## Which of the crystals of three elements reaches the wanted minimum direct gap?

Which of 12 crystals of three elements has a minimum direct gap of 5.925 eV, within 0.200 eV? We calculate the minimum direct gap one candidate at a time with r2SCAN in VASP 6.6.1.

For each candidate, we already know the formation energy from previous calculations. The table collects these values.

| candidate | structure | formation energy (eV/atom) |
|---|---|---|
| AuIrS2 | R-3m | −0.44 |
| Al3GaSb4 | P-43m | −0.25 |
| K2MgF4 | I4/mmm | −3.43 |
| Cs2ZrCl6 | Fm-3m | −2.32 |
| Lu3GaO6 | R3 | −3.36 |
| Al2Ga3As5 | Imm2 | −0.53 |
| Be4Te3Se | P-43m | −0.56 |
| MgZn4O5 | R-3m | −1.85 |
| KAgCl2 | P-3m1 | −1.37 |
| CaZnF4 | I4_1/a | −3.42 |
| TiSi3O8 | C2/m | −2.97 |
| Cs2GeCl6 | Fm-3m | −1.65 |

The choice of candidates follows earlier results for crystals of three elements, in which those with a higher formation energy mostly show a smaller minimum direct gap.

1. We begin with Cs2ZrCl6 and obtain a minimum direct gap of 4.122 eV.
2. The value falls short, and K2MgF4 (formation energy −3.43 eV/atom, which is lower) comes next, giving 7.687 eV.
3. From the last two points, a straight line gave about −2.88 eV/atom for the formation energy at the target. TiSi3O8, with −2.97 eV/atom, was nearest among those left and gave 2.206 eV.
4. Fitting a straight line to the last two results gives about −3.28 eV/atom for the formation energy. The closest candidate left is Lu3GaO6 (−3.36 eV/atom), which yields 4.447 eV.
5. We need a higher result, so we take CaZnF4, with a lower formation energy of −3.42 eV/atom. The calculation gives 6.016 eV.

The search therefore ends with this crystal as the one we are looking for.